Among 14 crystals of three elements, I want the one whose minimum direct gap comes to 1.85 eV within 0.10 eV. The minimum direct gap is calculated with LDA+U in SIESTA, candidate by candidate. The geometries come from an earlier relaxation with PBEsol.

The mean atomic mass is already known for every candidate:

| candidate | structure | mean atomic mass (u) |
|---|---|---|
| CdSO4 | Cmcm | 34.74 |
| MnCO3 | R-3c | 22.99 |
| HfGeO4 | Pmn2_1 | 52.52 |
| CaSO4 | Cmcm | 22.69 |
| ZnSiO3 | R32 | 28.29 |
| ZrHfO4 | R-3m | 55.62 |
| TiSiO4 | Cmmm | 23.32 |
| MgSO4 | Cmcm | 20.06 |
| YVO4 | I4_1/amd | 33.97 |
| TaVO5 | P2_1/m | 44.56 |
| MgGeO3 | C2/c | 28.99 |
| ZrSi2O6 | C222 | 27.04 |
| HfTiO4 | P2_1 | 48.39 |
| ZrTiO4 | P2/c | 33.85 |

I go by a trend from earlier results for crystals of three elements: the ones with a higher mean atomic mass mostly have a smaller minimum direct gap.

First candidate: MnCO3. Its minimum direct gap comes out as 3.99 eV. That is above the target. I move to a higher mean atomic mass and take TaVO5 (44.56 u), which gives 1.88 eV. This crystal meets the target of 1.85 eV, and the search is over.